We search 10 films with (100) faces for an ionisation energy of 4.736 eV, allowing 0.080 eV. One candidate at a time is calculated with PBEsol in VASP 6.6.1. Earlier calculations give the band gap of each candidate:

| candidate | crystal structure | film | band gap (eV) |
|---|---|---|---|
| PbBr2(100) | rutile | 7.0 Å | 2.94 |
| TiO2(100) | rutile | 11.5 Å | 2.06 |
| Al3In2AsP4(100) | Imm2 | 6.0 Å | 0.49 |
| Sc4AlN5(100) | I4/m | 10.4 Å | 0.47 |
| Pb4TeSeS2(100) | C2/m | 14.1 Å | 1.09 |
| Al2GaP2N(100) | Imm2 | 9.0 Å | 0.82 |
| GaIn4P5(100) | Imm2 | 6.1 Å | 0.53 |
| ZrHfO4(100) | I-4m2 | 6.0 Å | 3.62 |
| AlGa2Sb3(100) | Imm2 | 8.7 Å | 0.57 |
| Sc2GeTe3Se(100) | Imm2 | 14.3 Å | 0.35 |

Guide for the search: in earlier results for films with (100) faces, a larger band gap mostly came with a higher ionisation energy.

1. First comes GaIn4P5(100), whose ionisation energy is 5.247 eV.
2. The result is too high. With a smaller band gap of 0.35 eV, Sc2GeTe3Se(100) is next and gives 4.694 eV.

Its value matches the target of 4.736 eV within the tolerance, so this is the crystal we were looking for.